Among 11 point defects in crystals that contain sulfur, I wanted to find one with a change in volume per atom of 2.93 %, allowing 0.20 %. Rather than calculating all of them, I computed the change in volume per atom with PBE+D3(BJ) in VASP 6.6.1 for one candidate after another. The following table summarises the distance to the site's neighbours of each candidate, taken from calculations carried out earlier.

```
candidate   crystal structure                      defect  mean distance to neighbours (Å)
HfTiSe2S2               P-3m1  Ta-doped, cell of 24 atoms                            2.592
NbWSe2S2                 P3m1                    12.5% Sb                            2.953
Ga3InSe3S                P3m1                    16.7% Hg                            2.679
ZrHf3Se5S3               P3m1  Sc-doped, cell of 36 atoms                            2.629
NbSbS4                  P-6m2   W-doped, cell of 24 atoms                            2.444
Sn4SeS7                    Cm  Te-doped, cell of 24 atoms                            2.864
PtTeS                    P3m1                    11.1% Sb                            2.630
Nb2SeS3                  P3m1                      25% Ta                            2.526
ZrHf3Se2S6                 Cm   I-doped, cell of 24 atoms                            2.924
NiPS3                    C2/m  Bi-doped, cell of 30 atoms                            2.696
ZrWS4                   P-6m2   V-doped, cell of 24 atoms                            2.375
```

Among point defects in crystals that contain sulfur, a larger distance to the site's neighbours has mostly gone together with a larger change in volume per atom in earlier results, and I let this guide my choice.

1. A first calculation, for Bi-doped NiPS3, gives 1.50 %.
2. Since the value falls short of the target, the next candidate should have a larger distance to the site's neighbours. I chose Te-doped Sn4SeS7 (2.864 Å) and obtained 2.90 %.

This is the crystal I was looking for, so the search ends here, after two runs.